# Target lattice parameter a of LiAlO2 (R-3m): search over pressure

For LiAlO2 (R-3m), the pressure is to be found at which the lattice parameter a equals 2.785 Å to within 0.001 Å. The question is answered by calculations with PBE+D4, using VASP. No settings other than 0, 1.5, 3 and 4.5 GPa were considered in the calculations.

First, a run at 0 GPa is performed, giving 2.806 Å. The next run used 3 GPa, which gave 2.792 Å. This setting was chosen on the side indicated by physics, since pressure usually shortens the lattice parameters and the preceding value was too high. The last two runs, joined by a straight line, place the target at about 4.5 GPa. At 4.5 GPa, the nearest setting available, 2.785 Å is obtained. This meets the target: at 4.5 GPa, 2.785 Å is obtained. In total, three runs were made.